For Ta2O5 (Cmmm), the pressure is sought at which a change in volume per atom of -1.3 % is obtained, with a tolerance of 0.1 %. All runs were carried out with PBEsol in Quantum ESPRESSO. Only the settings 1.5, 3, 4.5 and 6 GPa could be sampled in the runs.

The first calculation, at 1.5 GPa, gives -0.6 %. Since the value at the extreme setting used first was too high, the search was continued on the only remaining side, with 3 GPa. A value of -1.3 % was obtained. The value of -1.3 % at 3 GPa lies within the tolerance, so the search is concluded after two runs.